Sought: the biaxial strain in the (0001) plane at which the volume per atom of NiAgAsCl (R3m) reaches 18.81 Å³, within 0.02 Å³. This is answered by calculations with PET-OMat-S in UPET. Calculations are possible at -0.8, 0, +0.8 and +1.6 % and at no other setting.

The first run is made at 0 %. Result: 18.52 Å³. The value so far is too low. Since stretching a crystal usually gives it more volume, +1.6 % was run next. It gave 18.82 Å³. The target of 18.81 Å³ is met within the tolerance. The search is complete after two runs.